### A search over single layers for a given ionisation energy

The question here is which of 9 single layers has an ionisation energy of 7.9 eV, within 0.1 eV. The ionisation energy is calculated with LDA in VASP, one candidate at a time. From earlier calculations, the band gap of each candidate is already known. Here they are:

| candidate | band gap (eV) |
|---|---|
| ZrHfAs2I2 | 0.813 |
| Zr2PtSnS8 | 0.850 |
| HfSe2 | 0.329 |
| MgAl2H8 | 4.447 |
| CdBr2 | 3.261 |
| Al3BN4 | 3.031 |
| Mo2TeSe3 | 1.478 |
| Al2SeS | 1.988 |
| Mg4I5Br3 | 3.577 |

In earlier results for single layers, the ones with a larger band gap were mostly also the ones with a higher ionisation energy, and that guided the order of the search.

The first candidate was Zr2PtSnS8, with an ionisation energy of 6.4 eV. Since the result is below the target, I moved to a larger band gap and took CdBr2 (3.261 eV), which gave 7.3 eV. That is too low, so the next candidate has a larger band gap: MgAl2H8, with 4.447 eV. It gave 7.8 eV. Since that is close enough to 7.9 eV, this crystal is the one the search was meant to find, and the search ends after three runs.